Goal: a transverse strain of 0.292 % for CaTiO3 (Pnma), within 0.030 %, by adjusting the strain along [001] under uniaxial stress. All runs use PBEsol in VASP 6.6.1. Only the following settings can be used for a run: -1, -0.5, +0.5 and +1 %.

Starting at -0.5 %, I get 0.141 %.

So far the result has been too low. A crystal that is stretched in one direction usually shrinks across it, which is why I chose -1 % for the next run. The result was 0.284 %.

This result is close enough to the target of 0.292 %, and I end the search after two runs.